**Finding the biaxial strain in the (0001) plane at which GaInAsN (R3m) reaches a set volume per atom**

Target: a volume per atom of 19.6 Å³, within 0.1 Å³, for GaInAsN (R3m). Setting varied: biaxial strain in the (0001) plane. Method: PET-MAD-S 1.6 in UPET. Calculations are available only at -1.2, 0, +1.2 and +2.4 %.

At 0 %, the first run yields 19.0 Å³. So far the result is too low. Because stretching a crystal usually gives it more volume, the search moves to +1.2 %. The result there is 19.3 Å³.

Drawing a straight line through the last two points puts the target near +2.4 %. At +2.4 %, the nearest available setting, the value is 19.6 Å³. The value falls within the tolerance, and no further runs are needed.